# Finding the biaxial strain in the (100) plane at which W2MoSi6 (C222) attains a chosen volume per atom

Using PBEsol in the unnamed code, I searched for the biaxial strain in the (100) plane at which the calculated volume per atom of W2MoSi6 (C222) equals 13.300 Å³ to within 0.050 Å³. Calculations can be carried out only at the following settings: -2.4, -1.2, 0, +1.2 and +2.4 %.

The initial calculation at +1.2 % resulted in 13.519 Å³. It is known that stretching a crystal usually gives it more volume. As my value so far was too high, I moved to 0 %, where the calculation gave 13.278 Å³. This is close enough to 13.300 Å³ to fall within the tolerance, so no further runs were needed. Between the computed settings, 13.300 Å³ would be reached exactly at approximately +0.11 %.